At which biaxial strain in the (0001) plane does the mean nearest-neighbour distance of Li2TiWF12 (R-3m) reach 1.864 Å, within 0.002 Å? PBE+D3(BJ) calculations in VASP 6.6.1 answer this. Calculations are available only at -3, -1.5, 0, +1.5 and +3 %.

Starting at 0 %, the run gives 1.837 Å. The current result is too low, and stretching a crystal usually moves its atoms apart. The search therefore moves to +3 %. This gives 1.863 Å. The result lies within the tolerance, and the search stops here.